### Selecting one of the crystals of two elements by volume per atom

Which of 12 crystals of two elements has a volume per atom of 38.3 Å³, within 0.9 Å³? I calculated the volume per atom with PBE+D3(BJ) in VASP 6.6.1, one candidate at a time. I already had the mean atomic mass for each candidate, as given below.

| candidate | mean atomic mass (u) |
|---|---|
| TiC8 (P6/mmm) | 16.0 |
| PtS2 (C2/m) | 86.4 |
| SnO2 (P-3m1) | 50.2 |
| KCl (rock salt) | 37.3 |
| TiB4 (P6/mmm) | 18.2 |
| CuTe (Pmmn) | 95.6 |
| SiC (rock salt) | 20.0 |
| NaSe4 (Pmmm) | 67.8 |
| AlCo (CsCl type) | 43.0 |
| CaS (rock salt) | 36.1 |
| CoO (WC type) | 37.5 |
| TlBr (rock salt) | 142.1 |

I relied on a trend seen in earlier results for crystals of two elements: where the mean atomic mass is higher, the volume per atom is mostly larger as well.

1. My first calculation was for TiC8. The result is 8.8 Å³.
2. Too low, so I looked for a higher mean atomic mass and took CuTe (95.6 u). The result is 21.3 Å³.
3. Since the result is too low, the next candidate has a higher mean atomic mass. I chose TlBr (142.1 u), which gives 38.9 Å³.

This is the crystal sought, with a value that matches 38.3 Å³ within the tolerance.